**Identifying a crystal of suitable density among crystals of space group P6_3/mmc**

Among 13 crystals of space group P6_3/mmc, the aim is to find one whose density equals 5.063 g/cm³ to within 0.300 g/cm³. Candidates are calculated one after another with PET-OMAD-S+D3(BJ) in UPET 0.3.1. The candidates and their known mean atomic mass are listed in the table below.

```json
[
  {"candidate": "Mg3ReH7", "mean atomic mass (u)": 24},
  {"candidate": "BaO", "mean atomic mass (u)": 77},
  {"candidate": "WS2", "mean atomic mass (u)": 83},
  {"candidate": "C", "mean atomic mass (u)": 12},
  {"candidate": "WO2", "mean atomic mass (u)": 72},
  {"candidate": "AlN", "mean atomic mass (u)": 20},
  {"candidate": "Ba3ReH7", "mean atomic mass (u)": 55},
  {"candidate": "WSe2", "mean atomic mass (u)": 114},
  {"candidate": "Ge", "mean atomic mass (u)": 73},
  {"candidate": "CsLuS2", "mean atomic mass (u)": 93},
  {"candidate": "Na2CO3", "mean atomic mass (u)": 18},
  {"candidate": "LiO", "mean atomic mass (u)": 11},
  {"candidate": "AlCuO2", "mean atomic mass (u)": 31}
]
```

For crystals of space group P6_3/mmc, earlier results indicate that the mean atomic mass and the density mostly rise together: a higher mean atomic mass tends to accompany a higher density. The choice of candidates follows this.

1. Starting with Mg3ReH7, the density is found to be 4.362 g/cm³.
2. To raise the value, the next candidate is AlCuO2, with a higher mean atomic mass of 31 u. Its result is 5.238 g/cm³.

With this result the search for a crystal matching 5.063 g/cm³ is complete.